Here is the question. At which pressure does the lattice parameter a of Ba2ZrTaO6 (P4/mmm) reach 4.0728 Å, within 0.0030 Å? We answer it with PBEsol calculations in SIESTA. There are runs at 0, 2.5, 5 and 7.5 GPa. Those are the only settings we can use.

The first run is at 0 GPa. It gives 4.1269 Å. The value came out too high. What we know is that pressure usually shortens the lattice parameters. So 5 GPa is the sensible next step. It gives 4.0912 Å. Draw a straight line through the last two runs. It hits the target at about 7.6 GPa. The nearest setting we can use is 7.5 GPa, and it gives 4.0748 Å. That meets the target. At 7.5 GPa the value is 4.0748 Å. It took three runs.